This search varies the pressure for PbZrO3 (cubic perovskite) until its lattice parameter a comes within 0.003 Å of 4.167 Å. Each run uses PBE in Quantum ESPRESSO 7.5. Runs are possible only at 0, 2, 4, 6 and 8 GPa.

A run at 6 GPa opens the search with 4.135 Å. The current result is too low. It is known that pressure usually shortens the lattice parameters. This points to 2 GPa, which gives 4.167 Å. This lies within the tolerance, so the search ends after two runs.